The aim was to find the biaxial strain in the (001) plane that brings the density of GaAs (zinc blende) to 4.95 g/cm³, within 0.01 g/cm³. I calculated it with PBE in VASP. Only the settings -2, -1, 0, +1 and +2 % are open to calculation here.

A first calculation at 0 % gives 5.06 g/cm³. So far the value is too high. Since stretching a crystal usually lowers its density, I moved to +1 %, which gives 5.00 g/cm³. Taking the last two runs and joining them by a straight line gives about +1.8 % for the target. Running +2 %, the closest available, gives 4.95 g/cm³. The result meets the target of 4.95 g/cm³ within the tolerance, so the search ends after three runs.